# Search among crystals of three elements for a target shear modulus

Calculations with MACE-MPA-0 in MACE were made, one candidate at a time, to find which of 8 crystals of three elements had a shear modulus of 18 GPa within 4 GPa.

Values of the mean nearest-neighbour distance from earlier calculations are given below for all candidates.

| candidate | mean nearest-neighbour distance (Å) |
|---|---|
| Ti3NbO8 (C222) | 1.97 |
| AlGa2Bi3 (I-4m2) | 2.77 |
| Mg3AsP (Cmme) | 2.61 |
| Ba4TeSe3 (Pm-3m) | 3.39 |
| In8AgAu (C222) | 2.89 |
| CoNiRu (C2/m) | 2.49 |
| TiInO3 (R3c) | 2.01 |
| Cr6AlGa (Pm-3) | 2.36 |

Among crystals of three elements, earlier results had shown that the shear modulus was mostly lower where the mean nearest-neighbour distance was larger. The candidates were picked with this in mind.

The calculation for In8AgAu, taken first, gave 5 GPa. The result was too low. Next came AlGa2Bi3, with a smaller mean nearest-neighbour distance of 2.77 Å, which gave 18 GPa. This was the crystal that was sought, and the search stopped after two runs.